Finding the biaxial strain in the (010) plane that gives MgZnO2 (Cm) a chosen volume per atom

Which biaxial strain in the (010) plane gives MgZnO2 (Cm) a volume per atom of 11.87 Å³? A deviation of up to 0.02 Å³ is accepted. The volume per atom is calculated with LDA in CP2K. The available settings are -1, 0, +1 and +2 %. No others can be computed.

At 0 %, the result is 11.64 Å³.

The result is too low, and stretching a crystal usually gives it more volume. So +2 % is the next setting. It yields 11.87 Å³. This is within the tolerance. The search ends.